Calculations with PBE in CP2K 2026.2 are used to find the biaxial strain in the (110) plane at which the volume per atom of SnO2 (P4_2/mnm) equals 13.078 Å³ to within 0.040 Å³. Only the settings -1.2, 0, +1.2 and +2.4 % were available for the runs.

With +2.4 % as the first setting, the result is 13.321 Å³.

It is known that stretching a crystal usually gives it more volume. With the present value too high, the next run therefore uses +1.2 %, which yields 13.055 Å³.

Since this result is close enough to the target of 13.078 Å³, the search ends.

Exactly 13.078 Å³ would follow, by interpolation between the runs, at about +1.30 %.